This search goes through 12 crystals that contain cadmium one at a time, calculating the longitudinal speed of sound with PBE+D3 in CP2K 2026.2, until one reaches 4.24 km/s within 0.10 km/s.

From earlier calculations, the candidates have the following volumes per atom:

| candidate | volume per atom (Å³) |
|---|---|
| Cd3Bi2S2Cl8 (C2/m) | 26.82 |
| Cd4SeS3 (P-43m) | 26.20 |
| CdS (zinc blende) | 25.36 |
| CdTe (zinc blende) | 35.01 |
| CdTe (wurtzite) | 35.35 |
| CdO (rock salt) | 13.58 |
| CdSe (zinc blende) | 28.83 |
| Li4ZnCdCl8 (F-43m) | 20.62 |
| SrCd (CsCl type) | 33.19 |
| MgCdO2 (P4/mmm) | 11.97 |
| MgCd3O4 (Pm-3m) | 12.84 |
| Mg3CdO4 (Pm-3m) | 10.95 |

Earlier results for crystals that contain cadmium suggest that the longitudinal speed of sound is mostly lower where the volume per atom is larger, and the search uses this as a guide.

Starting with CdTe (wurtzite), we obtain 3.11 km/s. Too low. A smaller volume per atom should help, so Cd3Bi2S2Cl8 (26.82 Å³) comes next, giving 3.10 km/s. The result for Cd3Bi2S2Cl8 moved away from the target, against the rule of thumb, so the volume per atom is not all that counts. The search continues. Since the value falls short, we chose Li4ZnCdCl8, with a smaller volume per atom of 20.62 Å³, and obtained 4.20 km/s. That identifies the crystal sought, and no further candidates are needed.